### Selecting one of the crystals of space group P4/mmm by its minimum direct gap

To find which of 9 crystals of space group P4/mmm has a minimum direct gap of 2.9 eV within 0.1 eV, candidates are calculated one at a time with evGW0@r2SCAN in VASP. Structural relaxation was done beforehand with HSE06, a different method from that of the calculations themselves. Below, each candidate is listed with its mean atomic mass, which is known beforehand.

<table>
<tr><th>candidate</th><th>mean atomic mass (u)</th></tr>
<tr><td>SrCaSn2O6</td><td>46.11</td></tr>
<tr><td>Mg3BN3</td><td>17.96</td></tr>
<tr><td>Sr2ZrSnO6</td><td>48.12</td></tr>
<tr><td>BaCaSn2O6</td><td>51.08</td></tr>
<tr><td>SrSc2HfO6</td><td>45.20</td></tr>
<tr><td>ZrGe2SnO6</td><td>45.12</td></tr>
<tr><td>ZrSnPb2O6</td><td>72.03</td></tr>
<tr><td>SrSc2ZrO6</td><td>36.48</td></tr>
<tr><td>CaSn2PbO6</td><td>58.07</td></tr>
</table>

Among crystals of space group P4/mmm, a higher mean atomic mass has mostly gone with a larger minimum direct gap in earlier results, and the search uses this as a guide.

First, SrCaSn2O6 is calculated. Its minimum direct gap is 4.1 eV. Too high, so SrSc2ZrO6 is tried next, with a lower mean atomic mass of 36.48 u. Its result is 2.5 eV. A straight line through the last two results puts the target at a mean atomic mass of about 38.89 u. Among the crystals left, ZrGe2SnO6 comes nearest, at 45.12 u, and gives 2.2 eV. This step, to ZrGe2SnO6, went against the rule of thumb and away from the target. The mean atomic mass is therefore not everything, and the search continues. Since the value is too low, the search turns to a higher mean atomic mass, choosing SrSc2HfO6 (45.20 u). It gives 2.9 eV. This is the crystal the search was looking for, found after four runs.